Tuning the volume per atom of In3GeSbSe7 (P3m1) through the biaxial strain in the (0001) plane

The task is to find the biaxial strain in the (0001) plane at which In3GeSbSe7 (P3m1) has a volume per atom of 25.8 Å³, to within 0.1 Å³, using calculations with rVV10 in the unnamed code. For this task, the runs have been set up at -2.25, -1.5, -0.75 and 0 % and at no other settings.

We begin with a run at 0 %, which gives 26.5 Å³.

Since the value is too high and stretching a crystal usually gives it more volume, there is no need to test settings on the other side. The next run, at -0.75 %, produces 26.3 Å³.

Fitting a straight line through the last two runs, we expect the target at about -2.63 %, so the next run is at -2.25 %, the nearest possible setting. It gives 25.9 Å³.

That is close enough to the target of 25.8 Å³, and the search stops after three runs.